We want the share of N replaced by S that brings the lattice parameter a of CrFeN2 (P3m1) to 3.1489 Å, to within 0.0200 Å. Calculations with PBE in VASP 6.6.1 are used to find it. The workflow can run calculations only at 0, 5.56, 12.5 and 25 %.

At 12.5 %, the first calculation gives 3.1090 Å.

That falls short of the target. To learn which way to move, we run a second calculation at 25 % and obtain 3.2109 Å.

Since 12.5 % and 25 % are neighbours and their results enclose 3.1489 Å without either being within the tolerance, no available setting satisfies the criterion. The closest result, 3.1090 Å, comes from 12.5 %. A straight line drawn between the two results meets the target at about 17.4 %.